Goal: find, among 13 films with (11-20) faces, a crystal whose ionisation energy is within 0.080 eV of 4.244 eV. The ionisation energy of each candidate is calculated separately with PBEsol in VASP 6.6.1. For each candidate, the band gap is known from earlier calculations:

| candidate | crystal structure | film | band gap (eV) |
|---|---|---|---|
| Ge(11-20) | R-3 | 11.1 Å, H-capped | 0.3 |
| GeTe(11-20) | R3m | 12.5 Å | 0.5 |
| ZnCdSe2(11-20) | P3m1 | 8.3 Å | 1.8 |
| LiInO2(11-20) | R-3m | 7.9 Å | 1.4 |
| Al2InAsN2(11-20) | P3m1 | 3.5 Å | 1.8 |
| AlB3N4(11-20) | P3m1 | 5.4 Å | 2.5 |
| MgSnO3(11-20) | R-3 | 5.3 Å | 2.1 |
| ScZnAlO4(11-20) | R3m | 6.5 Å | 2.6 |
| YInTeSe(11-20) | R3m | 4.2 Å | 1.7 |
| ZnBeCdSe3(11-20) | P3m1 | 4.0 Å | 2.5 |
| Li2NbSbO6(11-20) | R-3 | 5.1 Å | 2.5 |
| AlGaIn2O6(11-20) | R-3 | 10.5 Å | 1.4 |
| HfZnO3(11-20) | R3c | 5.3 Å | 2.7 |

For films with (11-20) faces, earlier results indicate that the ionisation energy is mostly higher where the band gap is larger. The choice of candidates follows this trend.

The search begins with AlB3N4(11-20), which gives 5.545 eV. That is too high, so a crystal with a smaller band gap comes next: LiInO2(11-20), with a band gap of 1.4 eV. It gives 5.368 eV. Since the value is above the target, the next candidate has a smaller band gap: Ge(11-20) at 0.3 eV, giving 4.234 eV. This crystal meets the target of 4.244 eV, and the search stops here.